Target for SiC (zinc blende): a density of 3.312 g/cm³, within 0.008 g/cm³. I change the biaxial strain in the (110) plane and calculate each setting with PBE+D4 in CP2K. For this, I am restricted to runs at -2.25, -1.5, -0.75 and 0 %.

Starting at 0 %, I get 3.243 g/cm³. So far the result is too low. I know that stretching a crystal usually lowers its density, so the next setting to try was -1.5 %. It gave 3.327 g/cm³. The results at -1.5 % and 0 % bracket the target. I ran -0.75 % between them and got 3.285 g/cm³. The search ends here. 3.312 g/cm³ lies between what -1.5 % and -0.75 % give, and there is nothing available between them. Both results are outside tolerance. Closest: -1.5 %, 3.327 g/cm³. Linear estimate for the target: about -1.23 %.